The target is an ionisation energy of 6.20 eV, within 0.10 eV, among 10 films with (001) faces. Calculations with RPBE in SIESTA were done for one candidate at a time. All structures had first been relaxed with PBE, and these relaxed structures were then used for the calculations. The following table shows the band gap of each candidate, which was obtained in earlier calculations.

```
candidate     crystal structure    film  band gap (eV)
HfSiO4(001)              I4_1/a   7.9 Å            4.6
Ag2CO3(001)              P2_1/m  10.0 Å            1.2
CaSe(001)             rock salt   8.9 Å            2.5
ScAlO3(001)                C2/m   6.4 Å            3.9
MgTi2O5(001)               Cmcm  15.2 Å            2.1
MoPbO4(001)              I4_1/a   6.2 Å            3.1
HfO2(001)                P2_1/c   5.2 Å            4.4
Ag2Te(001)               P2_1/c   7.7 Å            0.6
SrZrO3(001)                Pnma   5.8 Å            3.7
Sc2AlN3(001)             I4/mmm   6.5 Å            0.8
```

In earlier results for films with (001) faces, the band gap and the ionisation energy mostly rise together, with a larger band gap going with a higher ionisation energy, and this guided the choice.

For the first candidate, Sc2AlN3(001), the ionisation energy is 2.62 eV.

The value is below the target, so the next candidate has a larger band gap. This is HfSiO4(001) (4.6 eV), which gives 7.19 eV.

The last two results give a linear estimate of about 3.8 eV for the band gap. Among those left, SrZrO3(001) comes nearest at 3.7 eV, and its result is 4.86 eV.

A linear estimate based on the last two results suggests a band gap of about 4.2 eV. Of the remaining crystals, HfO2(001) (4.4 eV) lies nearest to this, and its result is 6.77 eV.

Based on a straight line through the last two results, the band gap needed is about 4.2 eV. The closest remaining candidate is ScAlO3(001) (3.9 eV), giving 6.02 eV.

The search therefore ended without a match. On the basis of the results so far and the rule guiding the search, the crystal being sought should have a band gap between 3.9 eV and 4.4 eV, yet none of the untried candidates falls within that range. The closest result was that of ScAlO3(001), at 6.02 eV.